At which pressure does the lattice parameter c of HfO2 (P2_1/c) reach 5.161 Å, within 0.007 Å? To answer this, calculations with PET-MAD-S 1.6 in UPET are run at several settings. In answering it, we can draw only on calculations at 0, 2.5, 5 and 7.5 GPa, the settings at which runs are possible.

We begin at 0 GPa, where the calculation yields 5.310 Å.

The result up to this point is too high. It is known that pressure usually shortens the lattice parameters, so the setting has to be shifted accordingly, and with 5 GPa the calculation gives 5.231 Å.

From the last two points, a straight line hits the target at about 9.4 GPa. Running at 7.5 GPa, as close as the settings allow, yields 5.164 Å.

This meets the target of 5.161 Å within the tolerance, and so the search is finished.